Here we search for the share of Al replaced by Ga that brings the lattice parameter a of Al4SbAs3 (Pmm2) to 4.106 Å within 0.001 Å, using PBEsol in VASP. Only 0, 25, 50, 75 and 100 % can be chosen as settings for a run.

We start at 50 % and obtain 4.100 Å. That is too low, and from a single run we cannot tell which way to go. A second run at 25 % gives 4.101 Å. That step helped but did not reach the target, so we continue to 0 % and get 4.105 Å. This matches the target of 4.106 Å within the tolerance, so the search stops after three runs.

Here are the runs from this section once more, in the order in which they were done.

```
share replaced (%),a (Å)
50,4.100
25,4.101
0,4.105
```